Our aim was to locate the share of Fe replaced by Pd at which Fe2CoNi (P-6m2) has a lattice parameter c of 8.4589 Å, allowing a deviation of 0.0200 Å, and we did this through a series of EAM calculations in LAMMPS. The set of settings we were able to run comprises 0, 33.3, 50, 83.3 and 100 % and nothing else.

A first run at 83.3 % yielded 8.5558 Å. The result lay too high. To learn which way to move, we ran a second calculation at 33.3 %, giving 8.3871 Å.

From a linear estimate based on the last two runs we expected the target at about 55 %, so we ran at 50 %, the closest setting available, and obtained 8.4540 Å. That is close enough to the target of 8.4589 Å, and no further runs were needed.